We want the share of Na replaced by K at which Na (bcc) has a mean nearest-neighbour distance of 4.358 Å, give or take 0.040 Å. I used PBE in VASP 6.6.1 to find it. Any run would have to use one of 0, 25, 50 and 75 %.

The first run, at 25 %, gives 3.866 Å.

The value is below the target. With a single run the direction is unclear, so I tried 50 %. That gives 4.116 Å.

A straight line through the last two runs reaches the target at about 74 %. The nearest available setting is 75 %, which gives 4.335 Å.

That is close enough to the target of 4.358 Å, and I stopped there.